We sought the share of P replaced by As at which the maximum zone-centre vibration frequency of Cd2SiGeP4 (I-4) reaches 366 cm⁻¹, within 4 cm⁻¹. The maximum zone-centre vibration frequency was calculated with PET-OMAD-S in UPET. Only 0, 25, 50, 75 and 100 % are available as settings for the runs.

The first run, at 25 %, gives 453 cm⁻¹.

Since the result is too high, we tried 0 % to see the trend. It gives 454 cm⁻¹.

The step was in the wrong direction. A run at 75 %, on the other side, gives 434 cm⁻¹.

The target was not yet reached, so we went on to 100 %. It gives 369 cm⁻¹.

This meets the target within the tolerance. The search required four runs.